Calculations with rigid-ion Morse in LAMMPS determine the biaxial strain in the (001) plane at which GeO2 (rutile) has a strain normal to the plane of -0.632 %, to within 0.090 %. Runs are available only at -1.5, -0.75, +0.75 and +1.5 %.

The first run, at -0.75 %, gives 0.494 %. The result so far is too high, and a crystal that is stretched in a plane usually gets thinner across it. This points to +0.75 %, which gives -0.466 %. The step was in the right direction but too small. At +1.5 %, further along, the result is -0.902 %. No setting meets the tolerance. The target -0.632 % lies between the results of the neighbouring settings +0.75 % and +1.5 %, but neither is close enough. The closest is +0.75 %, at -0.466 %. Linear interpolation between the two reaches the target at about +1.04 %.